## Search among crystals that contain aluminium for a target density

The question was which of 12 crystals that contain aluminium had a density of 2.437 g/cm³, within 0.200 g/cm³. It was answered by PET-OMat-S calculations in UPET 0.3.1, one candidate after another.

The mean atomic mass was available for all candidates before the search and is shown in the following table.

<table>
<tr><th>candidate</th><th>structure</th><th>mean atomic mass (u)</th></tr>
<tr><td>AlGa3SbAs3</td><td>R3m</td><td>72.8</td></tr>
<tr><td>TiAl2Co</td><td>P4/mmm</td><td>40.2</td></tr>
<tr><td>Al5Ga2InN8</td><td>P-42m</td><td>31.3</td></tr>
<tr><td>LaAl2BiO6</td><td>P4_2/mcm</td><td>49.8</td></tr>
<tr><td>YAl2GaN4</td><td>P2/m</td><td>33.6</td></tr>
<tr><td>Al3In3As4N2</td><td>P3m1</td><td>62.8</td></tr>
<tr><td>ZrAl</td><td>Cmcm</td><td>59.1</td></tr>
<tr><td>Al2GaTe3</td><td>C2/m</td><td>84.4</td></tr>
<tr><td>Al3BP4</td><td>Amm2</td><td>27.0</td></tr>
<tr><td>Al3Cu2</td><td>R-3m</td><td>41.6</td></tr>
<tr><td>MgAl4As4Se</td><td>R3m</td><td>51.1</td></tr>
<tr><td>TaMnAlRu</td><td>F-43m</td><td>91.0</td></tr>
</table>

Candidates were chosen using a trend seen in earlier results for crystals that contain aluminium, where a higher mean atomic mass mostly came with a higher density.

1. The search began with Al3Cu2, whose density came out as 4.856 g/cm³.
2. To bring the value down, a lower mean atomic mass was needed. Al3BP4, with a mean atomic mass of 27.0 u, came next and gave 2.424 g/cm³.

The search ended here, since this crystal was the one being looked for.